The question was at which share of N replaced by C the mean nearest-neighbour distance of Nb4N5 (I4/m) reaches 2.155 Å, within 0.003 Å. We answered it with PET-OMAD-S calculations in UPET. Calculations could be set up at 0, 20, 60, 80 and 100 % and at no other settings.

Starting at 0 %, we obtained 2.102 Å. After the first run at the end of the range gave too low a value, the only settings left were on one side of it. We ran 60 % next. The result was 2.134 Å. A straight line through the last two runs reached the target at about 99 %. The nearest available setting was 100 %, which gave 2.156 Å. This was close enough to 2.155 Å, which ended the search after three runs.